I sought the share of Zn replaced by Cd at which the volume per atom of MgZn3O4 (Pm) reaches 15.166 Å³ within 0.200 Å³, using WC calculations in SIESTA 5.4.2. Calculations can be carried out only at the following settings: 0, 16.7, 50, 83.3 and 100 %.

I began at 83.3 % and obtained 14.607 Å³. The result is too low, but one point cannot show the direction of change, so I added a run at 50 %. This gave 13.462 Å³. A linear estimate from the last two runs places the target near 100 %. I therefore ran at 100 %, the closest setting available, and obtained 15.218 Å³. The result agrees with the target within the tolerance, and the search was complete after three runs.